Which strain along [0001] under uniaxial stress gives BaTiO3 (R3m) a volume per atom of 12.88 Å³, to within 0.02 Å³? Runs with PBEsol in VASP 6.6.1 settle the question. You can run the calculation only at -1.6, -0.8, 0, +0.8 and +1.6 %.

At +0.8 %, the first calculation yields 12.93 Å³. So far the result is too high. We know that stretching a crystal usually gives it more volume. This tells us which side to search, and the next run uses 0 %, which gives 12.85 Å³. No setting reaches the target of 12.88 Å³. The neighbouring settings 0 % and +0.8 % give results on either side of it, but neither lies within the tolerance. The closer one is 0 %, with 12.85 Å³. A straight line between the two results crosses the target at about +0.30 %.